### Volume per atom of Si8GeSn3 (Cm) as a function of strain along [001] under uniaxial stress

Problem: at which strain along [001] under uniaxial stress does the volume per atom of Si8GeSn3 (Cm) reach 25.85 Å³, within 0.02 Å³? Calculations with PET-OMat-S in UPET 0.3.1 answer this. Only the following settings are available for calculation: -2.25, -1.5, -0.75 and 0 %.

Starting at 0 % gives 25.90 Å³. The last result is too high, and stretching a crystal usually gives it more volume. Accordingly, -1.5 % is tried next. It yields 25.68 Å³. Target bracketed by -1.5 % and 0 %. Next run at -0.75 %: 25.79 Å³. Result: no setting is within the tolerance. The target 25.85 Å³ is bracketed by the neighbours -0.75 % and 0 %, but both miss it. Closest: 0 %, with 25.90 Å³. Linear estimate for the target: about -0.34 %.